Suppose we need Si (diamond) with an ionisation energy of 5.5 eV, within 0.1 eV. Which thickness of a hydrogen-capped film with (001) faces achieves this? Calculations with LDA in VASP 6.6.1 will tell. These values were computed on structures relaxed beforehand with PBEsol. Calculations are available only at the following settings: 5.4, 10.9, 16.3 and 21.8 Å.

To start, we try 10.9 Å, which gives 5.1 eV.

One run cannot show whether to increase or decrease the setting, and the value is too low. At 5.4 Å we obtain 5.5 eV. Here the result meets the target within the tolerance, and the search is complete after two runs.